# Mean nearest-neighbour distance of ZnGeP2 (I-42d) as a function of biaxial strain in the (001) plane

At what biaxial strain in the (001) plane is the mean nearest-neighbour distance of ZnGeP2 (I-42d) equal to 2.3449 Å, within 0.0006 Å? PBEsol calculations in SIESTA give the answer. Runs are possible only at the following settings: -1.5, -1, -0.5 and 0 %.

A run at 0 % yields 2.3556 Å. The current value is too high. It is known that stretching a crystal usually moves its atoms apart. This points to -0.5 %, and the run there gives 2.3519 Å. By a straight line through the last two points, the target lies at about -1.45 %. -1.5 % is the nearest setting and gives 2.3445 Å. This is within the tolerance of the target, so the search ends.